This entry searches 13 crystals that contain selenium for one with a minimum direct gap of 1.59 eV, within 0.10 eV. Each candidate is calculated in turn with TASK in VASP. Each crystal structure had first been relaxed with r2SCAN, and these calculations build on that.

The mean atomic mass of each candidate is already known and listed below.

| candidate | structure | mean atomic mass (u) |
|---|---|---|
| ZnCdHgSe3 | Imm2 | 102.55 |
| MgSe | rock salt | 51.64 |
| Ga2Se2S | Imm2 | 65.89 |
| MgCd2Se3 | Cc | 81.01 |
| ZnGaCuSe3 | Cm | 72.59 |
| CuSeCN | P6_3mc | 42.13 |
| CuBSe2 | I-42d | 58.07 |
| MgCd2Se2S | P3m1 | 73.19 |
| MgSe | NiAs type | 51.64 |
| Zn3Hg3Se2S4 | P3m1 | 90.34 |
| MgPb2Se2S | P3m1 | 104.78 |
| Mg2TeSe | I-42d | 63.80 |
| Zn3Cd2SeS4 | I-4m2 | 62.82 |

In earlier results for crystals that contain selenium, the ones with a higher mean atomic mass mostly had a smaller minimum direct gap. This serves as a guide for the search. A first calculation for ZnGaCuSe3 yields a minimum direct gap of 0.96 eV. To bring the value up, a crystal with a lower mean atomic mass is needed. Mg2TeSe, with a mean atomic mass of 63.80 u, gives 4.47 eV. Too high. Moving to a higher mean atomic mass, the next choice is Ga2Se2S (65.89 u), which yields 2.72 eV. Here the search comes to an end. Going by the rule that guided it and the results in hand, the crystal being sought would have a mean atomic mass between 65.89 u and 72.59 u. None of the candidates still untried falls there. For reference, the closest result was 0.96 eV, obtained for ZnGaCuSe3.